The question: at which pressure does the band gap of TiPbSO2 (Amm2) reach 1.095 eV, within 0.030 eV? We answer it with optB86b-vdW calculations in VASP. Runs are possible only at 0, 4, 8 and 12 GPa.

At 12 GPa, the first run gives 0.392 eV.

As the first run was made at an end of the range and fell short, there is just one direction left to explore. Trying 8 GPa gives 0.603 eV.

From the last two runs, a linear estimate gives about -1.3 GPa. The closest setting we can use is 0 GPa. This gives 1.084 eV.

The tolerance is met, and no further run is needed.